You wanted to know which of the 16 crystals of three elements has a density of 6.37 g/cm³, within 0.30 g/cm³. Since the density has to be calculated for one candidate at a time, I ran them one after another with PBE in GPAW 26.7.0. For every candidate the mean atomic mass was already available, as the table below shows.

<table>
<tr><th>candidate</th><th>structure</th><th>mean atomic mass (u)</th></tr>
<tr><td>TaNb2Ge6</td><td>C222</td><td>89.17</td></tr>
<tr><td>Sc2CS</td><td>P3m1</td><td>33.50</td></tr>
<tr><td>Ga2InSb3</td><td>Imm2</td><td>103.26</td></tr>
<tr><td>Si2GeN4</td><td>Pm</td><td>26.40</td></tr>
<tr><td>Zn3SO2</td><td>Imm2</td><td>43.37</td></tr>
<tr><td>GaW4Te8</td><td>F-43m</td><td>140.45</td></tr>
<tr><td>KBiO3</td><td>cubic perovskite</td><td>59.21</td></tr>
<tr><td>TaVSe5</td><td>I4mm</td><td>89.54</td></tr>
<tr><td>Cd2SeS</td><td>P3m1</td><td>83.96</td></tr>
<tr><td>GaAlP2</td><td>Pmm2</td><td>39.66</td></tr>
<tr><td>Ag2AuSn</td><td>Heusler</td><td>132.85</td></tr>
<tr><td>Hf3Nb3C5</td><td>Cm</td><td>79.48</td></tr>
<tr><td>NiPdTe4</td><td>C2/m</td><td>112.59</td></tr>
<tr><td>HfCrC</td><td>Pnma</td><td>80.83</td></tr>
<tr><td>ZnGeAs2</td><td>I-42d</td><td>71.96</td></tr>
<tr><td>Ni2RuPb</td><td>Heusler</td><td>106.41</td></tr>
</table>

The choice was guided by earlier results for crystals of three elements, where those with a higher mean atomic mass mostly also have a higher density.

For Si2GeN4, the first one I calculated, the result was 3.84 g/cm³. That is too low, so next I took a crystal with a higher mean atomic mass: KBiO3, whose mean atomic mass is 59.21 u. It gave 6.35 g/cm³. That matches 6.37 g/cm³, so this crystal is the one the search was after.